Calculations with MACE-MPA-0+D3(BJ) in MACE 0.3.16 are used to determine the pressure at which the mean nearest-neighbour distance of Sn2Se3S (P-3m1) equals 2.6628 Å, within a tolerance of 0.0006 Å. The setup permits calculations at 0, 0.5, 1 and 1.5 GPa, and no other values can be chosen.

Starting at 0 GPa, the value comes out as 2.6753 Å.

Because the current value is too high and pressure usually brings the atoms closer together, the setting is moved accordingly. The run at 0.5 GPa gives 2.6702 Å.

The last two runs suggest, by a linear estimate, a setting of about 1.23 GPa. The closest one available is 1 GPa, and it yields 2.6661 Å.

From the last two runs, a linear estimate gives about 1.40 GPa. The next run is made at 1.5 GPa, the setting closest to it, with the result 2.6629 Å.

Since this is within the tolerance, the search is complete.